PBE calculations in VASP are used to find the biaxial strain in the (001) plane at which Si3SnO8 (Immm) has a volume per atom of 9.03 Å³, to within 0.02 Å³. Calculations can be done at -3, -2, -1 and 0 % only.

Initial setting -2 % gives 8.87 Å³.

The value so far is too low. Since stretching a crystal usually gives it more volume, the next setting is -1 %, which gives 9.02 Å³.

This meets the target within the tolerance, and no further runs are needed.